We searched for the number of layers that brought the band gap of SnS2 (CdI2 type) to 1.42 eV, to within 0.01 eV, using rev-vdW-DF2 calculations in VASP. Before these calculations, the crystal structures had been relaxed with PBE+D3(BJ). Only a fixed set of settings was available for the simulations: 1, 2, 3 and 5 layers.

The first run, at 2 layers, gave 1.45 eV. The first value was too high. Without knowing which way to move, we ran a second calculation at 1 layer, which gave 1.51 eV. That step went the wrong way, so the next run was at 5 layers, on the other side. It gave 1.30 eV. The target was bracketed by 2 layers and 5 layers. A run at 3 layers, in between, gave 1.42 eV. The value was within the tolerance of the target, which ended the search after four runs.